Matching a density of states near the Fermi level specification within crystals that contain niobium

To find which of 10 crystals that contain niobium reaches a density of states near the Fermi level of 0.318 states/eV per atom (within 0.030 states/eV per atom), candidates were run one by one with r2SCAN in GPAW. Below are the candidates with their mean nearest-neighbour distance, obtained in earlier calculations.

```
candidate,structure,mean nearest-neighbour distance (Å)
NbCo2Ru,P4/mmm,2.6195
NbPtIrW,Pmm2,2.7639
NbCo2Ni,P4/mmm,2.5513
NbWSi2C4,P3m1,1.9391
NbAu,P4/nmm,2.8487
KNbSe3,cubic perovskite,2.7587
NbC,zinc blende,2.0886
Nb2PtW,Amm2,2.7545
NbRu6Mo,P4/mmm,2.7001
NbMoN2,P6_3/mmc,2.1967
```

Guided by earlier results for crystals that contain niobium, where a larger mean nearest-neighbour distance mostly came with a higher density of states near the Fermi level, the search picks candidates accordingly.

Run 1: NbPtIrW, with 0.662 states/eV per atom.

With the result too high, the search moves to NbMoN2, whose mean nearest-neighbour distance is 2.1967 Å, a smaller value. It yields 0.273 states/eV per atom.

Next, NbCo2Ni, picked for its larger mean nearest-neighbour distance of 2.5513 Å because the last value was too low. It returns 0.313 states/eV per atom.

Target of 0.318 states/eV per atom met. This crystal is the one the search was after.